**Finding the biaxial strain in the (0001) plane at which SiO2 (P6_322) reaches a set minimum direct gap**

The question is at which biaxial strain in the (0001) plane the minimum direct gap of SiO2 (P6_322) comes to 5.541 eV, within 0.007 eV. The runs use PBE in VASP 6.6.1. Calculations can be done at -1.2, 0, +1.2 and +2.4 % and at no other setting.

The first run, at 0 %, gives 5.478 eV. Below the target. One point gives no direction. Second run at -1.2 %: 5.539 eV. The target 5.541 eV is met within the tolerance. The search ends here.